### Strain along [001] under uniaxial stress needed for a target density of Cu6SnSb (Pmm2)

This search varies the strain along [001] under uniaxial stress for Cu6SnSb (Pmm2). The target density is 8.64 g/cm³, within 0.01 g/cm³. Each run is a calculation with PBE in GPAW. Only the settings -1.5, 0, +1.5 and +3 % can be computed.

The first run, at -1.5 %, gives 8.73 g/cm³. Result so far: too high. From physics, stretching a crystal usually lowers its density. The search therefore continues with 0 %, which gives 8.69 g/cm³. A linear estimate from the last two runs gives about +1.9 %. The run is made at +1.5 %, the nearest setting. Result: 8.64 g/cm³. This lies within the tolerance. The search is complete after three runs.